TiMoCN (R3m): finding the pressure that gives the wanted lattice parameter a

I wanted the pressure at which TiMoCN (R3m) has a lattice parameter a of 2.9879 Å, to within 0.0020 Å. To find it, I ran PET-MAD-S 1.6 in UPET 0.3.1. The only settings available for runs are 0, 3, 6 and 9 GPa.

I began with 6 GPa and got 2.9986 Å. The result so far is too high. Since pressure usually shortens the lattice parameters, I moved to 9 GPa, which gives 2.9880 Å. That is within the tolerance, so the search ends here.